# Selecting a crystal by minimum direct gap among crystals that contain gallium

LDA calculations in Quantum ESPRESSO are run one candidate at a time to find which of 11 crystals that contain gallium has a minimum direct gap of 3.745 eV, within 0.080 eV. Relaxation of the structures had been done with r2SCAN+D3(BJ) in advance. The table lists the mean atomic mass of each candidate, which is already known.

| candidate | mean atomic mass (u) |
|---|---|
| Ga4TeSe2S (P3m1) | 75 |
| GaInS2 (P3m1) | 62 |
| AlGaBN3 (Cm) | 25 |
| GaB5N6 (P-62m) | 17 |
| GaN5O14 (I-4) | 18 |
| ZnGa2S4 (I-42m) | 48 |
| MgGa2SiO6 (P-6m2) | 29 |
| GaBN2 (Pmm2) | 27 |
| Ga8Te3Se5 (P3m1) | 83 |
| GaS (P-6m2) | 51 |
| ZnGa2S4 (I-4) | 48 |

In earlier results for crystals that contain gallium, crystals with a higher mean atomic mass mostly show a smaller minimum direct gap, and the candidates are chosen accordingly. GaInS2 is the first candidate. Its minimum direct gap is 0.842 eV. GaB5N6 follows, as its mean atomic mass of 17 u is lower and the last result was too low. The result is 3.738 eV. Here the result falls within the tolerance, identifying this crystal as the one looked for.